# MgAg (CsCl type): reaching a target volume per atom by varying the share of Mg replaced by Li

We vary the share of Mg replaced by Li for MgAg (CsCl type). The goal is a volume per atom of 15.988 Å³, within 0.100 Å³. The calculations use PBE in Quantum ESPRESSO. Only a fixed set of settings is available. These are 0, 33.3, 66.7 and 100 %.

A first run at 66.7 % gives 16.930 Å³. We are above the target. With one run, the trend is unknown. The next run is at 33.3 % and gives 17.776 Å³. The result moved away from the target. We therefore try 100 %, in the other direction. The result is 15.961 Å³. This value is close enough to the target. No further runs are needed. Interpolation gives a finer answer. Exactly 15.988 Å³ would need about 99.1 %.